# Finding which of the crystals that contain lead reach a wanted formation energy

Among 13 crystals that contain lead, a crystal with a formation energy of 0.47 eV/atom is sought, with a tolerance of 0.10 eV/atom. Each candidate is calculated in turn, using PBEsol in CP2K.

The candidates are listed below together with their volume per atom. Each value is taken from earlier calculations.

| candidate | volume per atom (Å³) |
|---|---|
| BaHf2PbO6 (Pmm2) | 14.190 |
| TiSiPb2O6 (Fm-3m) | 11.236 |
| Sr2TiPbO6 (P4mm) | 14.517 |
| Pt2SnPb7 (Cm) | 28.072 |
| Si5Pb3 (R3m) | 28.053 |
| CdPbSeS (R3m) | 24.522 |
| Cd2Pb2TeSe2S (Pc) | 26.941 |
| Zn2PbN2 (P-3m1) | 13.930 |
| SiPb (wurtzite) | 30.941 |
| Sn2Pb3Se5 (C2/m) | 28.609 |
| SrZr2PbO6 (P4/mmm) | 14.357 |
| Cd2Sn2PbS5 (I4/mmm) | 23.449 |
| SrCaFePbO6 (F-43m) | 13.193 |

Among crystals that contain lead, a larger volume per atom mostly goes with a higher formation energy, as earlier results show. The search uses this to choose the next candidate.

1. Beginning with Zn2PbN2, the calculated formation energy is 0.28 eV/atom.
2. Being below the target, this calls for a candidate with a larger volume per atom. Sr2TiPbO6, at 14.517 Å³, gives -2.43 eV/atom.
3. With Sr2TiPbO6, the search moved away from the target despite the rule of thumb. The volume per atom is only part of the picture. A result that is too low calls for a larger volume per atom. The candidate SiPb has 30.941 Å³. It yields 0.51 eV/atom.

With this result, the target of 0.47 eV/atom is met within the tolerance. The crystal sought has thus been found.